The task is to find a crystal with a volume per atom of 15.550 Å³, within 0.300 Å³, among 15 crystals that contain aluminium. The volume per atom of each candidate is computed separately with MACE-MPA-0 in MACE.

For all candidates, the mean atomic mass is available beforehand:

```
candidate,structure,mean atomic mass (u)
ZrAlSiC,P4/mmm,39.58
Al3InN4,Cm,31.47
AlGaInSb2As,Cm,88.33
ScAl2N3,Cc,23.49
Al8Cu3Ru,C222,42.30
ScAlO3,C2/c,23.99
ScHf3Al2Ga2,C2/m,96.73
AlGaIn2O6,Imm2,42.23
AlInCdO4,Imma,45.46
TaAl,C2/m,103.97
Al4AsPO3,P-6m2,29.09
TiAl10W,P312,41.79
AlGaAsN,R3m,46.41
Gd2AlGaO6,R3,50.72
AlCo2Ir,Immm,84.27
```

For crystals that contain aluminium, earlier results indicate that the volume per atom is mostly larger where the mean atomic mass is higher. The choice of candidates follows this trend.

A first calculation, for Al4AsPO3, yields a volume per atom of 14.481 Å³.

The result falls short of the target. We therefore choose ZrAlSiC, whose mean atomic mass is higher (39.58 u), and obtain 15.760 Å³.

The search therefore ends with this crystal.